The task: find the pressure at which BaCaTi2O6 (P4/mmm) has a lattice parameter a of 3.91 Å, give or take 0.01 Å. Calculations with MACE-MPA-0, run in MACE 0.3.16, will answer it. For this question, the allowed settings are 0, 4, 8 and 12 GPa. A run at any other setting is not possible.

To begin, a run at 0 GPa yields 3.96 Å. So far the value is too high. Since pressure usually shortens the lattice parameters, the next setting should lie on the side this points to, so we try 4 GPa. It gives 3.94 Å.

We are moving the right way but have not arrived. A run further on, at 8 GPa, gives 3.91 Å. That is within the tolerance of the target, so the search is finished.